Calculations with PBE in GPAW 26.7.0 are made, candidate by candidate, to find which of 13 crystals of space group P6_3/mmc reaches a density of 6.804 g/cm³ within 0.300 g/cm³. The table below lists the known mean atomic mass of each candidate.

| candidate | mean atomic mass (u) |
|---|---|
| V3Ga | 55.6 |
| CdAu3 | 175.8 |
| LaLuO3 | 72.4 |
| WMoN2 | 77.0 |
| BaAgBi | 151.4 |
| Al3Ru2 | 56.6 |
| BaTaS3 | 82.9 |
| TiGe | 60.2 |
| GaMo2 | 87.2 |
| OsSi | 109.2 |
| FeNiGe | 62.4 |
| CdCu2 | 79.8 |
| CdAg3 | 109.0 |

The choice is guided by earlier results for crystals of space group P6_3/mmc, in which a higher mean atomic mass mostly came with a higher density.

The first candidate is WMoN2, with a calculated density of 12.604 g/cm³. A lower mean atomic mass is sought because the last value is too high. The candidate V3Ga (55.6 u) is taken and gives 6.606 g/cm³. This result is close enough to 6.804 g/cm³, and the crystal is taken as the one sought. In total, two runs were made.